Among 10 crystals that contain silicon, I looked for one with a minimum direct gap of 0.768 eV to within 0.040 eV. The calculations were done with SCAN in VASP 6.6.1, one candidate at a time. The structures used here come from an earlier relaxation with r2SCAN, not with the method used for these values. For every candidate the mean atomic mass is already available, as shown in the following table.

```
candidate  structure  mean atomic mass (u)
Si2GeSnO8       P3m1                    31
Ge2SiN4       P2_1/m                    33
TiSiO4         P-3m1                    23
HfSiGe2O8       C2/m                    40
SiGeO4        P2_1/c                    27
ZrSiGe2O8       Cmmm                    33
TiSiO4          C2/m                    23
SnSiO4          Pmma                    35
SiGeO4          Pmma                    27
SiGe        wurtzite                    50
```

In earlier results for crystals that contain silicon, the ones with a higher mean atomic mass were mostly the ones whose minimum direct gap was smaller, and that guided the order of the search.

First came TiSiO4 (C2/m). Its minimum direct gap came out at 3.163 eV. Too high, so the search moved to a higher mean atomic mass. The next candidate, HfSiGe2O8 with 40 u, gave 3.022 eV. Since the result is above the target, I moved to a higher mean atomic mass and took SiGe (50 u), which gave 0.773 eV. Since that is close enough to 0.768 eV, this crystal is the one the search was meant to find, and the search ends after three runs.